### Searching over the biaxial strain in the (100) plane for a wanted volume per atom of ReMo3Se3S5 (Cm)

We look for the biaxial strain in the (100) plane at which ReMo3Se3S5 (Cm) has a volume per atom of 18.7 Å³. A result within 0.1 Å³ of this counts as a match. All runs use PBE+D3(BJ) in VASP. It helps to know from the start that runs are possible only at -2.4, -1.2, 0, +1.2 and +2.4 % and at no setting in between.

The search starts at 0 %, where the result is 18.0 Å³. The value so far is too low. We know that stretching a crystal usually gives it more volume, so the next setting should lie on the side this points to. We try +1.2 %, which gives 18.3 Å³. The last two runs define a straight line, and that line reaches the target near +2.8 %. The closest setting on offer is +2.4 %. It gives 18.7 Å³. We have reached 18.7 Å³ within the tolerance, and the search ends here.